Identifying, among crystals that contain arsenic, a crystal of given density

The task is to find which of 13 crystals that contain arsenic has a density of 7.03 g/cm³, within 0.10 g/cm³. The density is calculated for one candidate at a time with PET-OMAD-S in UPET. The following table lists the mean atomic mass, already known, for each candidate.

| candidate | mean atomic mass (u) |
|---|---|
| AgAsSeS (R3m) | 73 |
| Al2AsP (Pmn2_1) | 40 |
| AlGa2As2P (Imm2) | 58 |
| AlAs (rock salt) | 51 |
| In3As2P (Imm2) | 88 |
| Al3GaAs2P2 (Fmm2) | 45 |
| RbGaCuAs2 (P-4m2) | 74 |
| W3As4 (I4/mmm) | 122 |
| Nb2SiAs (P6_3/mmc) | 72 |
| Ga3AsP2 (P3m1) | 58 |
| Ga2In2Sb3As (R3m) | 101 |
| LuAl2InAs4 (P4/mmm) | 80 |
| GaBAs2 (Cm) | 58 |

For crystals that contain arsenic, earlier results indicate that the density is mostly higher where the mean atomic mass is higher. This trend is used to select the next candidate. The first candidate is W3As4, with a calculated density of 12.85 g/cm³. Since the value exceeds the target, the search moves to a lower mean atomic mass and takes Nb2SiAs (72 u). Its result is 6.98 g/cm³. The result agrees with the target of 7.03 g/cm³ within the tolerance, and this crystal is therefore the one that was sought.